This search varies the biaxial strain in the (001) plane for SiO2 (C2). The target is a mean nearest-neighbour distance of 1.6234 Å, give or take 0.0004 Å. The calculations use PBE in VASP. Calculations can be done for -1.5, -0.75, 0, +0.75 and +1.5 % and for no other setting.

At 0 %, the first run yields 1.6274 Å.

The value so far is too high. We know that stretching a crystal usually moves its atoms apart. This points to -1.5 % as the next setting. It gives 1.6237 Å.

This result meets the target. The search stops after two runs.